# Search of crystals of space group Fmmm for a crystal of given density

Which of 12 crystals of space group Fmmm has a density of 7.39 g/cm³, within 0.40 g/cm³? I calculate the density one candidate at a time with PET-OMAD-S in UPET. The mean atomic mass is already known for each candidate, as listed below.

\begin{tabular}{lr}
\hline
candidate & mean atomic mass (u) \\
\hline
TaMoSi & 101.66 \\
TiW6 & 164.42 \\
In3Ru2Pb & 125.63 \\
ZrTi2Zn2Sn2 & 79.31 \\
Cs3KPd2Cl8 & 66.73 \\
GeSn & 95.67 \\
W3Mo2 & 148.68 \\
Al2Mo & 49.97 \\
SrGa4 & 73.30 \\
HfTaSi & 129.17 \\
SnBi2Te4 & 149.58 \\
HgSi4 & 62.59 \\
\hline
\end{tabular}

Earlier results for crystals of space group Fmmm show that those with a higher mean atomic mass mostly have a higher density. I use this to guide the choice.

First, Al2Mo: 5.44 g/cm³.

That is too low, so I turn to a crystal with a higher mean atomic mass: Cs3KPd2Cl8, at 66.73 u. It gives 3.24 g/cm³.

The run for Cs3KPd2Cl8 goes against the tendency. Other factors besides the mean atomic mass matter. Since the value falls short, I move to a higher mean atomic mass and choose TaMoSi (101.66 u). The result is 11.26 g/cm³.

A straight line through the last two results puts the target at a mean atomic mass of about 84.80 u. Of those left, ZrTi2Zn2Sn2 comes nearest (79.31 u), and it gives 7.35 g/cm³.

That puts it within the tolerance of the target, so this is the crystal sought, found after four runs.